To see where the elastic constant C33 of GaN (wurtzite) comes to 403.2 GPa within 3.0 GPa, I varied the biaxial strain in the (0001) plane and calculated each case with PBEsol in Quantum ESPRESSO 7.5. I can't choose the setting freely. The runs can be done at -3, -2, -1 and 0 % and at no other values.

Starting at 0 %, I got a value of 384.1 GPa. The value from my first run was too low, and that run had used the last setting available in that direction. That left one side only, so I tried -2 % and got 427.1 GPa. The last two runs, joined by a straight line, point to about -0.9 %. I went with -1 %, the closest I could do, which gave 404.7 GPa. This is close enough to 403.2 GPa, and the search ended with that run.